Searching crystals of three elements for a wanted band gap

Which of these 9 crystals of three elements has a band gap of 1.941 eV, within 0.100 eV? I calculated the band gap one candidate at a time with B3LYP in VASP 6.6.1. Before these calculations, the structures had been relaxed with PBE+D3(BJ).

Here is the known mean atomic mass for every candidate:

| candidate | structure | mean atomic mass (u) |
|---|---|---|
| Ge2Se3S | Cm | 69.0 |
| Sn4Se3S5 | Cm | 72.7 |
| Bi4Sb2Te9 | C2/m | 148.5 |
| Hf4Se3S5 | Cm | 92.6 |
| Zr2SeS3 | P3m1 | 59.6 |
| MgZrO3 | P4mm | 32.7 |
| SbAsO3 | P2_1/c | 48.9 |
| AlIn3Se4 | P3m1 | 85.9 |
| CuSbTe2 | Pnma | 110.1 |

The choice leans on earlier results for crystals of three elements, where a higher mean atomic mass has mostly meant a smaller band gap.

I started with CuSbTe2, which gives a band gap of 1.054 eV. Too low. Going to a lower mean atomic mass, I picked Hf4Se3S5 (92.6 u), which gives 1.646 eV. The last two results, joined by a straight line, point to a mean atomic mass of about 83.9 u. Among the candidates left, AlIn3Se4 is nearest, with 85.9 u, and gives 1.873 eV. This crystal fits the target of 1.941 eV. The search ends here.